The aim here is a density of 13.62 g/cm³ for TaNbPtRu5 (Pmm2), to within 0.02 g/cm³, by adjusting the biaxial strain in the (001) plane. Each trial is a calculation with MACE-MPA-0 in MACE 0.3.16. Only the following settings can be computed: -3, -2, -1 and 0 %.

Starting at 0 %, the calculation returns 13.35 g/cm³. It is known that stretching a crystal usually lowers its density. Because the result obtained so far is too low, the next run uses −1 %, and it yields 13.48 g/cm³.

The last two points, joined by a straight line, suggest about −2.1 %. So the next run is at −2 %, the nearest setting, with a result of 13.61 g/cm³. With this, the target of 13.62 g/cm³ is met within the tolerance, and no further runs are needed.